**The lattice parameter a of CeIr5 (P6/mmm) as a function of pressure**

We want to find the pressure at which the lattice parameter a of CeIr5 (P6/mmm) comes to 5.20 Å, to within 0.01 Å, and use MACE-MPA-0 calculations in MACE for this purpose. It is worth keeping in mind that the runs are limited to a fixed set of settings, namely 0, 5, 10, 15 and 20 GPa.

We start at 0 GPa and obtain 5.31 Å. As pressure usually shortens the lattice parameters, and the present value is too high, the search moves towards 10 GPa. With this setting we obtain 5.23 Å. A linear estimate based on the last two runs places the target at roughly 13.8 GPa. At 15 GPa, the closest setting we can use, the result is 5.20 Å. Since this lies within the tolerance, no further runs are needed. In total the search took three runs.